The runs below search 12 crystals that contain ruthenium for one whose net spin moment per atom is 0.181 μB, allowing 0.010 μB either way. Each run covers one candidate and uses WC in SIESTA. The calculations use structures that had first been relaxed with PBEsol. Earlier calculations give the density of states near the Fermi level for every candidate, as shown in the following table.

| candidate | structure | DOS within 0.2 eV of the Fermi level (states/eV per atom) |
|---|---|---|
| CaRuO3 | I4/mcm | 0.73 |
| Ba2TiRuO6 | P4/mmm | 0.37 |
| RuPbO3 | I4/mcm | 0.64 |
| Ru6GeSn | R-3m | 1.07 |
| V2FeRu | P4/mmm | 1.18 |
| ZrRuPb2O6 | I4mm | 0.32 |
| CoRu | P3m1 | 1.01 |
| Sr2RuSnO6 | I4/m | 0.48 |
| Sr2RuS2O2 | I4/mmm | 0.51 |
| ScFe2RuO6 | R3 | 0.38 |
| TaRuSn2O6 | Fm-3m | 0.41 |
| La2AlRuO6 | P4/mmm | 0.35 |

Earlier results for crystals that contain ruthenium show that those with a higher density of states near the Fermi level mostly have a larger net spin moment per atom. This guides the choice of candidates.

1. For the first candidate, V2FeRu, the calculation gives 0.318 μB.
2. That is above the target. The next candidate therefore has a lower density of states near the Fermi level: CoRu, at 1.01 states/eV per atom, which gives 0.587 μB.
3. The result for CoRu moved away from the target, against the rule of thumb. So the density of states near the Fermi level is not all that counts, and the search continues. To bring the result down, the search picks a crystal with a lower density of states near the Fermi level: ZrRuPb2O6 (0.32 states/eV per atom). It gives 0.187 μB.

With this result the search is complete. It took three runs in total.